**Biaxial strain in the (001) plane and the volume per atom of CaZrSi2 (Amm2): locating a target value**

We want the volume per atom of CaZrSi2 (Amm2) to be 20.18 Å³, within 0.04 Å³. The question is which biaxial strain in the (001) plane gives this. Calculations with PET-OMat-S in UPET 0.3.1 answer it. The allowed settings are -1, 0, +1 and +2 %. We cannot run a calculation at any other setting.

We start at +2 %. The result is 20.75 Å³. The value so far is too high. We know that stretching a crystal usually gives it more volume. So the next setting is 0 %, on the side this points to. It gives 20.18 Å³. The result lies within the tolerance. We are done after two runs.